Among 10 crystals of two elements, I look for one with an elastic constant C11 of 54.73 GPa, within 10.00 GPa, calculating one candidate at a time with PET-OMAD-S in UPET 0.3.1.

Here is the mean nearest-neighbour distance for each candidate, as known from earlier calculations.

```
candidate             mean nearest-neighbour distance (Å)
Rb2Te (antifluorite)                               3.6503
AlN (zinc blende)                                  1.8962
AlPd (CsCl type)                                   2.6346
Li3Pb (Fm-3m)                                      2.8642
SiSn (rock salt)                                   2.7873
Al4Pt (I4/mmm)                                     2.7352
PtGe2 (fluorite)                                   2.5968
Sc2Ge (P6_3/mmc)                                   2.7913
AlPt (P2_13)                                       2.5946
K2Te (antifluorite)                                3.5042
```

Among crystals of two elements, a larger mean nearest-neighbour distance mostly goes with a lower elastic constant C11, according to earlier results. That guides which candidate I try. First comes SiSn. Its elastic constant C11 is 170.54 GPa. Since the result lies above the target, I pick K2Te, whose mean nearest-neighbour distance is larger at 3.5042 Å. It gives 22.25 GPa. The result falls short, so a crystal with a smaller mean nearest-neighbour distance comes next. For Li3Pb (2.8642 Å) I get 31.76 GPa. The value is too low. Next is Sc2Ge, with a smaller mean nearest-neighbour distance of 2.7913 Å, and it gives 135.65 GPa. The search stops here. Going by the results and the rule that guides the search, the crystal we want has a mean nearest-neighbour distance from 2.7913 Å to 2.8642 Å. No remaining candidate falls there, and the nearest value I find is 31.76 GPa, for Li3Pb.